Consider HfTiNb2C4 (C2/m). Calculations with LDA in SIESTA are used to find the biaxial strain in the (100) plane at which its density equals 8.89 g/cm³, to within 0.01 g/cm³. Only the settings -1.5, -1, -0.5 and 0 % are open to calculation, so the search proceeds over this list alone.

We begin at -0.5 % and obtain 8.83 g/cm³.

So far the value is too low. Since stretching a crystal usually lowers its density, the next setting should lie on the side that corrects this, and we therefore try -1.5 %, which gives 8.95 g/cm³.

A linear estimate from the last two points puts the target at roughly -1.00 %, so the next run is at -1 %, the nearest setting we can use. It yields 8.89 g/cm³.

This is within the tolerance of the target, so the search ends here.